At which pressure does the lattice parameter a of Nd2NiO4 (I4/mmm) reach 3.7736 Å, within 0.0050 Å? This is determined by calculations with PBE in the unnamed plane-wave code. No settings other than 0, 3, 6 and 9 GPa were considered in the calculations.

The value obtained in the first run, at 0 GPa, is 3.7884 Å. The next run used 6 GPa, which gave 3.7375 Å. This setting was chosen on the side indicated by physics, since pressure usually shortens the lattice parameters and the preceding value was too high.

A linear estimate through the last two results gives about 1.7 GPa. The closest available setting, 3 GPa, is used next and yields 3.7616 Å. Between the neighbouring settings 0 GPa and 3 GPa the result passes through the target 3.7736 Å, but neither setting gives a value within the tolerance. A straight line through the two results meets the target at about 1.7 GPa. The closer setting is 3 GPa, with 3.7616 Å.